Among 13 crystals of space group Pm-3m that contain antimony, we seek one whose Young's modulus is 93 GPa within 3 GPa, calculating candidates one by one with PBEsol in VASP. The table below lists the formation energy of every candidate, taken from earlier calculations.

```
candidate  formation energy (eV/atom)
Sc4Bi3Sb                       -0.789
Ca3SbN                         -1.180
La4BiSb3                       -1.203
Sc4SbP3                        -1.299
La4Sb3As                       -1.294
La4SbP3                        -1.411
Y4SbP3                         -1.468
Sc4Sb3As                       -1.040
Sc4SbAs3                       -1.251
La4SbAs3                       -1.433
Mg3SbH3                         0.230
Ag3SbTe4                        0.078
Y4Sb3P                         -1.240
```

Earlier results for crystals of space group Pm-3m that contain antimony show that those with a higher formation energy mostly have a lower Young's modulus, and this guides the choice of candidates.

For Sc4SbP3, the first candidate, the result is 142 GPa. The next candidate, Ag3SbTe4, has a higher formation energy of 0.078 eV/atom, chosen because the last result was too high. Its result is 49 GPa. The value is too low, which points to a lower formation energy. The next candidate, Sc4Bi3Sb at -0.789 eV/atom, gives 85 GPa. From a linear estimate, the target should correspond to a formation energy of about -0.982 eV/atom. Next is Sc4Sb3As, whose formation energy of -1.040 eV/atom is nearest to that, giving 102 GPa. The results so far, read with the rule that directed the search, narrow the formation energy of the wanted crystal to the range from -1.040 eV/atom to -0.789 eV/atom. No candidate not yet computed falls within it, so the search ends here after four runs. The best approach to the target of 93 GPa was 85 GPa, obtained for Sc4Bi3Sb.